Selecting a crystal by band gap from crystals that contain aluminium

We search 12 crystals that contain aluminium for a band gap of 2.7 eV, within 0.2 eV, running PBE in Quantum ESPRESSO 7.5 on a single candidate at each step. All calculations use structures relaxed beforehand with PBEsol. Below, each candidate appears with its known mean atomic mass.

```
candidate,structure,mean atomic mass (u)
Sc2Al2GaSb5,Imm2,82.24
Al2CoRu,I4_1/amd,53.49
YAlInN3,I4mm,45.45
YAl3O6,R3,26.58
Al2Ga4P3N3,P3m1,38.98
AlPO4,P3_121,20.33
Al6Co2Ni3Cu,Pmm2,43.28
TiTaNb2Al8,Cm,52.54
Al3Ga2N5,R3m,29.04
Cr4AlN3,P6_3/mmc,34.62
AlGaSbP,Pmm2,62.36
AlB4N5,R3m,14.03
```

The choice follows a trend in earlier results for crystals that contain aluminium: where the mean atomic mass is higher, the band gap is mostly smaller.

We start with YAlInN3, which gives 1.1 eV.

To bring the result up toward the target, we choose a lower mean atomic mass: Al3Ga2N5 with 29.04 u, giving 2.9 eV.

This crystal matches the target of 2.7 eV, so no further candidate is needed.